# BaZnSeO (Pm): finding the biaxial strain in the (001) plane that gives the wanted volume per atom

For BaZnSeO (Pm), which biaxial strain in the (001) plane gives a volume per atom of 23.48 Å³? A result within 0.07 Å³ counts. We find out with PBE in the unnamed code. Only a fixed set of settings can be run: -3, -1.5, 0, +1.5 and +3 %.

The first run, at +3 %, gives 23.81 Å³.

The last value was too high. Since stretching a crystal usually gives it more volume, the right move is toward +1.5 %. The result there is 23.49 Å³. The run at +1.5 % gives 23.49 Å³, which meets the target. The search took two runs.